The target is an elastic constant C13 of 35.9 GPa, with a tolerance of 3.0 GPa. There are 11 crystals that contain indium to choose from. Each elastic constant C13 comes from an r2SCAN calculation in the unnamed plane-wave code. For reference, the table gives the formation energy of all candidates. The numbers are from earlier calculations.

\begin{tabular}{lrr}
\hline
candidate & structure & formation energy (eV/atom) \\
\hline
ScIn5N6 & P31m & -0.3943 \\
Al3InO6 & R3 & -2.8834 \\
ScGaIn2O6 & R3 & -2.3661 \\
InAuSb2 & P-4m2 & 0.0058 \\
Ga2InAs2P & P3m1 & -0.4062 \\
Sc3InO6 & R3 & -3.3232 \\
GaInAg2S4 & I-4 & -0.6243 \\
ScInCu2O4 & P-3m1 & -1.9622 \\
ScZn4InO7 & P6\_3/mmc & -2.0434 \\
In2AsP & R-3m & -0.1269 \\
AlIn3Sb3N & P3m1 & 0.0607 \\
\hline
\end{tabular}

For crystals that contain indium, earlier data link formation energy and elastic constant C13 in opposite directions. A higher formation energy mostly comes with a lower elastic constant C13. The search follows this link.

The first crystal tried is In2AsP, with an elastic constant C13 of 58.5 GPa.

The result is above the target. The next candidate should have a higher formation energy. That is AlIn3Sb3N, at 0.0607 eV/atom, which gives 34.1 GPa.

The search is complete after two runs. This crystal meets the target.